For AlGaO3 (R3c), we search for the biaxial strain in the (11-20) plane that yields a mean nearest-neighbour distance of 1.865 Å, allowing a deviation of 0.001 Å. Each trial is a calculation with PBEsol in VASP. The calculations, however, can only be carried out at -2, -1, 0, +1 and +2 %, and at no other settings.

Starting at 0 %, we obtain 1.885 Å. The result up to this point is too high. It is known that stretching a crystal usually moves its atoms apart, so the setting has to be shifted accordingly, and with -2 % the calculation gives 1.865 Å. This meets the target of 1.865 Å within the tolerance, and so the search is finished.